# Selecting from single layers that contain chlorine by ionisation energy

The aim is to find, among 11 single layers that contain chlorine, one with an ionisation energy of 7.81 eV, within 0.10 eV. Candidates are calculated one after another with PBE in CP2K. Earlier calculations give the band gap for each candidate, as listed below.

```
candidate,band gap (eV)
ZrSnN2Cl2,1.22
CdGeCl6,2.41
CdCl2,3.92
CaCl2,5.87
BiClO,2.54
HfSnN2Cl2,1.31
CrClO,0.85
SnCl2,2.40
ZrCl2,1.06
In2ICl,2.02
ZnCl2,4.44
```

Among single layers that contain chlorine, a larger band gap mostly goes with a higher ionisation energy, according to earlier results. The search uses this as a guide.

The search starts with CdCl2, which gives 8.15 eV. Since the value is too high, BiClO is chosen next for its smaller band gap, 2.54 eV. It gives 7.76 eV. This crystal meets the target, which ends the search after two runs.